Finding a crystal with the wanted density among crystals of space group P4mm

We search 9 crystals of space group P4mm for one with a density of 8.0 g/cm³, within 0.1 g/cm³, and calculate each candidate in turn with PET-OMAD-S in UPET. We start from the mean atomic mass, already known for all candidates:

| candidate | mean atomic mass (u) |
|---|---|
| MgZrOs2C4 | 68.00 |
| Ti2Ge2SeS | 58.67 |
| Hf2Si2PCl | 79.93 |
| WMoSi3Ge | 72.78 |
| Hf2Ge2SeS | 102.21 |
| TiCoAuMo | 99.93 |
| Zr2Ge2SeS | 73.12 |
| In3Cu3Sn2 | 96.56 |
| K2Cu2TeSe | 68.64 |

Earlier results for crystals of space group P4mm suggest a rule of thumb. If the mean atomic mass is higher, the density is mostly higher as well, and this steers the search.

We start with Zr2Ge2SeS, which gives 6.8 g/cm³. This is too low, so we move to a crystal with a higher mean atomic mass: Hf2Si2PCl, with 79.93 u. It gives 8.0 g/cm³. This crystal meets the target of 8.0 g/cm³, so the search ends after two runs.